Searching crystals of four elements for a target longitudinal speed of sound

We are looking among 10 crystals of four elements for one with a longitudinal speed of sound of 4.18 km/s, give or take 0.10 km/s. Candidates are calculated one by one with PET-OMAD-S in UPET. Here is the mean nearest-neighbour distance of each candidate, taken from earlier calculations:

```
candidate	structure	mean nearest-neighbour distance (Å)
ScAlInN3	Cm	2.000
ZrHfNbN3	Imm2	2.214
Al5InAs3P3	Pm	2.409
TiTa2MoSi4	Pmm2	2.599
MgAg2SnS4	I-42m	2.448
Al4SbAsP2	Cm	2.417
Hf2Ru3MoSi3	Amm2	2.507
Al2InAs2N	I-4m2	2.255
Li4Mg3ZnAs4	P-43m	2.617
BaHfInGe2	Cmmm	2.806
```

Among crystals of four elements, those with a larger mean nearest-neighbour distance mostly have a lower longitudinal speed of sound, judging by earlier results. That shapes which candidate we try.

The first candidate is ZrHfNbN3, and its longitudinal speed of sound comes out at 6.69 km/s. That is too high, so we move to a crystal with a larger mean nearest-neighbour distance: BaHfInGe2, at 2.806 Å. It gives 3.28 km/s. Linear estimate from the last two results: a mean nearest-neighbour distance of about 2.650 Å. Among the candidates left, Li4Mg3ZnAs4 is closest (2.617 Å) and gives 5.20 km/s. No hit this time. With a target of 4.18 km/s and the rule we searched by, the mean nearest-neighbour distance we need lies between 2.617 Å and 2.806 Å, and none of the untried candidates falls inside it. This is after three runs. The closest value on record is BaHfInGe2's, 3.28 km/s.